Which of 10 films that contain germanium has an ionisation energy of 6.10 eV, within 0.10 eV? The ionisation energy is calculated with PBEsol in GPAW 26.7.0, one candidate at a time. The structures used here were relaxed with PBE in advance.

Earlier calculations give the band gap for each candidate, as follows.

```json
[
  {"candidate": "Ti2Ge3O10(001)", "crystal structure": "–", "film": "7 Å, Ti at the surface", "band gap (eV)": 1.39},
  {"candidate": "Ge4H(0001)", "crystal structure": "–", "film": "13 Å, H-capped, H at the surface", "band gap (eV)": 0.15},
  {"candidate": "Si2GeSn(11-20)", "crystal structure": "P3m1", "film": "8.2 Å, H-capped", "band gap (eV)": 1.24},
  {"candidate": "Ge2BiSbTe5(010)", "crystal structure": "Cm", "film": "6.2 Å", "band gap (eV)": 0.82},
  {"candidate": "GeSn2C(11-20)", "crystal structure": "P3m1", "film": "7.9 Å", "band gap (eV)": 0.34},
  {"candidate": "Si3Ge(11-20)", "crystal structure": "P3m1", "film": "15.6 Å, H-capped", "band gap (eV)": 0.93},
  {"candidate": "In2Ge2O7(110)", "crystal structure": "C2/m", "film": "16.0 Å", "band gap (eV)": 1.45},
  {"candidate": "SiGe2Pb(11-20)", "crystal structure": "R3m", "film": "4.2 Å", "band gap (eV)": 0.45},
  {"candidate": "GeSnO4(010)", "crystal structure": "P2_1/c", "film": "9.4 Å", "band gap (eV)": 1.47},
  {"candidate": "Si5Ge(100)", "crystal structure": "Imm2", "film": "5.8 Å, H-capped", "band gap (eV)": 1.46}
]
```

Among films that contain germanium, those with a larger band gap have mostly had a higher ionisation energy in earlier results, and the search uses this.

1. For Si2GeSn(11-20), the first candidate, the ionisation energy is 4.66 eV.
2. The value lies below the target, so GeSnO4(010) is chosen for its larger band gap, 1.47 eV. It yields 7.99 eV.
3. The last two results, joined by a straight line, suggest a band gap of about 1.34 eV. The nearest candidate still available is Ti2Ge3O10(001) at 1.39 eV. It gives 5.44 eV.
4. Drawing a straight line through the two most recent results points to a band gap of roughly 1.41 eV. Among the candidates left, In2Ge2O7(110) lies closest, at 1.45 eV, and its calculation returned 7.41 eV.

No crystal met the search. The wanted band gap, inferred from the results and the rule guiding the search, lies between 1.39 eV and 1.45 eV. No remaining candidate has a value in that range. The result nearest to it was Ti2Ge3O10(001)'s, 5.44 eV.